### Choosing the biaxial strain in the (001) plane that gives W2MoSi6 (C222) a target minimum optical phonon frequency

In this exercise we ask at which biaxial strain in the (001) plane the minimum optical phonon frequency of W2MoSi6 (C222) reaches 155.07 cm⁻¹, within 0.40 cm⁻¹. We answer it with PBEsol calculations in VASP 6.6.1. Only the settings 0, +1, +2 and +3 % are open to us, so we work with these.

The first run, at 0 %, gives 156.06 cm⁻¹. We began at one end of the range and got a value above the target. The search can only continue in one direction now. Trying +1 % gives 155.02 cm⁻¹. The result falls within the tolerance, so the search is finished after two runs. For the record, interpolation between the runs puts exactly 155.07 cm⁻¹ at roughly +0.95 %.